We search 11 crystals of space group Pm that contain nitrogen for a band gap of 1.741 eV within 0.200 eV. The band gap of each candidate is calculated separately with r2SCAN in GPAW. Before these calculations, the structures were relaxed with PBEsol.

For all candidates, the mean atomic mass is known in advance, as listed below.

| candidate | mean atomic mass (u) |
|---|---|
| ZrHf2BCN | 81 |
| ScGa2InN4 | 44 |
| Y2GaBN4 | 39 |
| ScAl2InN4 | 34 |
| GaAl3N4 | 26 |
| GaIn3N4 | 59 |
| GaIn2BN4 | 46 |
| Ga3AlN4 | 37 |
| Al2GaSbN4 | 38 |
| Al2GaBN4 | 24 |
| Al5GaN6 | 24 |

Earlier results are available for crystals of space group Pm that contain nitrogen. They show that the band gap mostly falls as the mean atomic mass rises, so a higher mean atomic mass points to a smaller band gap. This guides the selection.

Starting with GaAl3N4, the result is 4.224 eV. The value lies above the target. The next choice is GaIn2BN4, with a higher mean atomic mass of 46 u. It gives 1.081 eV. A straight line through the last two results puts the target at a mean atomic mass of about 42 u. Of the remaining candidates, ScGa2InN4 comes nearest, with 44 u. It gives 2.023 eV. By the search rule and the results so far, the wanted crystal should have a mean atomic mass from 44 u to 46 u. Among the untried candidates, none has a mean atomic mass in this range. The search therefore ends here. The closest result is 2.023 eV, obtained for ScGa2InN4.